# Choosing the pressure that gives MgZnO2 (R3m) a target density

Here is a search problem. For MgZnO2 (R3m), at which pressure does the density come to 4.55 g/cm³ within 0.01 g/cm³? The runs use PET-MAD-S 1.6+D3(BJ) in UPET. The available settings are limited to 0, 2, 4, 6 and 8 GPa.

Our first try is at 0 GPa, and it comes out at 4.32 g/cm³. The current value is too low, and pressure raises the density. Both together point to 2 GPa as the next setting. Running it gives 4.38 g/cm³. A linear estimate from the last two runs puts the target at roughly 7.7 GPa. The nearest setting we can use is 8 GPa, which gives 4.55 g/cm³. That is within the tolerance of the target, so no further runs are needed.